This section describes how I searched 12 crystals of space group R-3m that contain fluorine for a mean nearest-neighbour distance of 2.40 Å (within 0.03 Å), computing the mean nearest-neighbour distance for each candidate in turn with PET-MAD-S 1.6+D3(BJ) in UPET. The table below gives the known mean atomic mass for every candidate.

```
candidate,mean atomic mass (u)
La2SeCl2F2,66.53
LiAlF4,18.32
BaHgCl2F2,74.47
RbLaF4,50.06
NaPF4,21.66
Li2TiWF12,29.60
LiAgSb2F12,36.64
BaZnCl2F2,51.93
SrCdI2F2,81.97
NaAsF4,28.98
NaBiF4,51.33
LiHF2,11.49
```

For crystals of space group R-3m that contain fluorine, earlier calculations show that the mean nearest-neighbour distance mostly rises with the mean atomic mass: a higher mean atomic mass usually comes with a larger mean nearest-neighbour distance. This guided my choice.

The first candidate is LiAlF4, whose mean nearest-neighbour distance comes out as 1.93 Å.

To raise the result, I turned to NaBiF4, which has a higher mean atomic mass of 51.33 u. Its result is 2.34 Å.

The last two results, joined by a straight line, point to a mean atomic mass of about 56.16 u. Among those left, BaZnCl2F2 is closest, at 51.93 u. It yields 2.30 Å.

Contrary to expectation, BaZnCl2F2 ends up further from the target, a reminder that the mean atomic mass is not all that counts. I continued from this point. Since the result falls short of the target, the next candidate has a higher mean atomic mass. I took BaHgCl2F2 (74.47 u) and obtained 2.40 Å.

With this result, the crystal meets the target value 2.40 Å, and no further candidates were needed.